To find the strain along [111] under uniaxial stress at which ZnTe (zinc blende) has a minimum direct gap of 2.03 eV, within 0.01 eV, a series of GLLB-SC calculations was run in GPAW 26.7.0. Before these calculations, all structures were relaxed with PBEsol. Only the settings 0, +1, +2 and +3 % were available for the runs.

At 0 %, the first calculation gives a value of 2.11 eV.

The opening run sat at one end of the available settings, and the value it produced was too high. The remaining candidates all lie on one side, so +1 % comes next. Its result is 2.03 eV. The value is close enough to the target, and the search ends after two runs.